### Selecting from crystals of space group Cm that contain nitrogen by bulk modulus

We searched 11 crystals of space group Cm that contain nitrogen for one with a bulk modulus of 124.56 GPa, within 6.00 GPa. Each candidate was calculated in turn with PET-MAD-S 1.6 in UPET. The candidates and their formation energy, taken from earlier calculations, are given below.

| candidate | formation energy (eV/atom) |
|---|---|
| ZrTaNb4N6 | −1.4217 |
| Al2GaIn3As3N3 | −0.3490 |
| ScGa2In3N6 | −0.5625 |
| Sb4As2PNF2 | −0.4052 |
| Al3Ga2InPN5 | −0.7460 |
| Al3Ga2InP5N | −0.5492 |
| Al2GaSb2N | −0.2755 |
| Y3Sc3AlN7 | −1.9071 |
| WMoP3N | −0.2781 |
| Al2In4As5N | −0.3927 |
| Hf3NbC2N2 | −1.4547 |

We guided the choice by a trend seen in earlier results for crystals of space group Cm that contain nitrogen. Those with a higher formation energy mostly show a lower bulk modulus. We began with ZrTaNb4N6, which gives 252.29 GPa. The value is too high. The next candidate, WMoP3N, has a higher formation energy of −0.2781 eV/atom and gives 160.77 GPa. The result exceeds the target. Al2GaSb2N, with its higher formation energy of −0.2755 eV/atom, gives 70.11 GPa. The search ends here with no result. The formation energy sought lies between −0.2781 eV/atom and −0.2755 eV/atom, as follows from the computed values and the search rule. None of the uncomputed candidates falls in this window. The closest result remains that of WMoP3N, at 160.77 GPa, against a target of 124.56 GPa.